Finding the biaxial strain in the (001) plane at which W3MoO12 (P4) reaches a target mean nearest-neighbour distance

The task is to bring the mean nearest-neighbour distance of W3MoO12 (P4) to 1.8112 Å, within 0.0008 Å, by changing the biaxial strain in the (001) plane. Each run is a PBE calculation in CP2K 2026.2. Only a fixed set of settings can be used. These are -3, -2, -1 and 0 %.

The first setting is -1 %. It gives 1.8170 Å. So far the result is too high. Because stretching a crystal usually moves its atoms apart, the next setting is -3 %. It gives 1.8092 Å. The target lies between the results at -3 % and -1 %. So we try -2 %, which lies between them. It gives 1.8134 Å. The search ends without a match. The settings -3 % and -2 % are next to each other, and 1.8112 Å lies between their results. Both miss the tolerance. -3 % comes closest, at 1.8092 Å. Linear interpolation between the two gives about -2.5 %.